Take Mg2Si (antifluorite). Which pressure gives it a density of 2.16 g/cm³, to within 0.01 g/cm³? We'll find out by running PBEsol in GPAW 26.7.0. Runs are possible at 0, 1.5, 3, 4.5 and 6 GPa. That's the full list.

The first run is at 0 GPa, and it gives 2.01 g/cm³. The last value was too low. We know pressure raises the density. That tells us the side to search. 3 GPa is next, and it gives 2.11 g/cm³.

The straight line through the last two results reaches the target near 4.5 GPa. So next is 4.5 GPa, the closest we have. That gives 2.16 g/cm³. Close enough to 2.16 g/cm³. We can stop.